How to find the strain along [0001] under uniaxial stress that gives NbMoN2 (P-3m1) a wanted volume per atom

We want to find the strain along [0001] under uniaxial stress at which NbMoN2 (P-3m1) has a volume per atom of 10.40 Å³, allowing 0.01 Å³ either way. Each run is a calculation with r2SCAN in VASP. Runs are available at -4.5, -3, -1.5 and 0 % and at no other settings.

Our starting point is -3 %, which gives 10.26 Å³.

The value so far is too low. We know that stretching a crystal usually gives it more volume, so the next setting to try is 0 %. It gives 10.40 Å³. This result is close enough to the target, so the search stops after two runs.